Finding the right biaxial strain in the (100) plane for a target volume per atom in AgAu3Pd4 (C2/m)

For AgAu3Pd4 (C2/m), I searched for the biaxial strain in the (100) plane that sets its volume per atom to 16.799 Å³, within 0.030 Å³, using MACE-MPA-0 in MACE 0.3.16. Only the following settings could be computed: -1.5, 0, +1.5 and +3 %.

I began with -1.5 %, which gives 16.436 Å³.

So far the value was too low. It is well established that stretching a crystal usually gives it more volume, so the next setting to try was 0 %, and it gave 16.622 Å³.

Fitting a straight line to the last two runs points to about +1.4 %. The nearest setting, +1.5 %, gives 16.805 Å³.

This falls within the tolerance, and I stopped there.